At which biaxial strain in the (11-20) plane does HfWC2 (R-3m) attain a mean nearest-neighbour distance of 2.192 Å within 0.002 Å? I address this question with PET-MAD-S 1.6 in UPET. I could only run calculations at -1.2, 0, +1.2 and +2.4 %, so the answer is restricted to these settings.

At 0 %, the first calculation yields 2.220 Å.

At this point my result was too high. It is known that stretching a crystal usually moves its atoms apart, so the next setting I chose was -1.2 %, and it yielded 2.193 Å. The result agrees with 2.192 Å within the tolerance, which concluded the search. In total I made two runs.